## Share of Ca replaced by Sr as a means to set the lattice parameter a of Ca3AsBr3 (Pm-3m)

The target is a lattice parameter a of 5.9930 Å ± 0.0200 Å for Ca3AsBr3 (Pm-3m). The required share of Ca replaced by Sr is found from PBEsol runs in CP2K. The accessible settings are restricted to 0, 33.3, 66.7 and 100 %.

We begin at 0 % and obtain 5.8751 Å. Since the first run used an end setting and fell short, the remaining candidates lie on one side only. The next run, at 33.3 %, gives 6.0002 Å. The result lies within tolerance, so the search stops after two runs.